The search varies the share of S replaced by Te until the band gap of CsGaS2 (C2/c) matches 2.58 eV within 0.09 eV, using MS2 in VASP 6.6.1. A separate method, PBE, supplies the relaxed crystal structures used here. Runs are possible at 0, 25, 50, 75 and 100 % only.

The first run, at 100 %, gives 1.73 eV. The first result, from a setting at the end of the range, lies below the target. The remaining settings all lie on one side, and the search picks 50 % from them. This run returns 2.55 eV. This lies within the tolerance, so the search stops here.